For Li2Se (antifluorite), we look for the isotropic strain that brings the volume per atom to 19.2 Å³, allowing a tolerance of 0.2 Å³. Each run is a PBEsol calculation in the unnamed plane-wave code. For this question, results are available only for -3, -2.5, -2, -1.5, -0.5, 0, +1, +1.5, +2 and +3 %.

A first run at 0 % gives a value of 17.5 Å³.

The result is too low. Physics helps with the next choice here: a stretched lattice has more volume per atom. Following this, we move to +2 %, which gives 18.6 Å³.

By a linear estimate through the last two runs, the target lies near +3.09 %. The run at +3 %, the nearest available setting, gives 19.1 Å³.

With this, the target of 19.2 Å³ is met within the tolerance, and we stop.